The question is which pressure gives Na2TaNbO6 (Pmm2) a band gap of 2.52 eV, with a tolerance of 0.01 eV. r2SCAN calculations in VASP settle it. Only the settings 0, 3, 6, 9 and 12 GPa are available for calculation, and no values in between can be run.

A first run at 0 GPa yields 2.43 eV. The search began at the limit of the available settings, and the result there was too low. With only one direction left open, the next run took 6 GPa and returned 2.48 eV.

The last two runs, joined by a straight line, point to about 10.8 GPa. At 12 GPa, the nearest available setting, the result is 2.55 eV. A straight line through the last two runs reaches the target at about 9.4 GPa. The nearest available setting, 9 GPa, gives 2.52 eV. That result is within the tolerance, and the search stops after four runs.